**Finding the biaxial strain in the (001) plane that gives Ca2ZnO3 (Immm) the wanted density**

At which biaxial strain in the (001) plane does the density of Ca2ZnO3 (Immm) reach 4.05 g/cm³, within 0.01 g/cm³? I ran PBE calculations in VASP to find out. The runs are limited to the following settings: 0, +1.2, +2.4 and +3.6 %.

Run 1 at 0 % comes out at 4.18 g/cm³.

Stretching a crystal usually lowers its density. Given that the value is too high, +2.4 % is the sensible next setting, and it gives 4.04 g/cm³.

Close enough to the target of 4.05 g/cm³. Done after two runs.

An interpolation between runs puts exactly 4.05 g/cm³ at about +2.23 %.